**Search over pressure for a target volume per atom of Al6C3N2 (R-3m)**

At which pressure does the volume per atom of Al6C3N2 (R-3m) reach 10.5 Å³, within 0.1 Å³? SCAN+rVV10 calculations in VASP 6.6.1 are used to find out. The accessible settings are limited to 0, 3, 6 and 12 GPa.

At 0 GPa, the first calculation yields 11.1 Å³. The value so far is too high. Since pressure lowers the volume per atom, the next run uses 3 GPa, which gives 10.9 Å³. The last step helped but fell short. The run at 12 GPa, further along, gives 10.5 Å³. With the result this close to 10.5 Å³, within the tolerance, no further runs are needed. The search took three runs.

The runs, in the order in which they were made:

| pressure (GPa) | volume per atom (Å³) |
|---|---|
| 0 | 11.1 |
| 3 | 10.9 |
| 12 | 10.5 |